Ti2MoN3 (Immm): setting mean nearest-neighbour distance by pressure

Target for Ti2MoN3 (Immm): mean nearest-neighbour distance of 2.086 Å, tolerance 0.001 Å. The setting varied is pressure. Calculations use PBE in CP2K 2026.2. The grid of settings is fixed at 0, 4, 8 and 12 GPa, so every run has to use one of these.

At 0 GPa the result is 2.113 Å. As pressure usually brings the atoms closer together, a value that is too high calls for a step toward 8 GPa. That run gives 2.095 Å. Drawing a line through the last two results gives about 12.0 GPa. At 12 GPa the result is 2.086 Å. The target is met within tolerance after three runs. No further runs.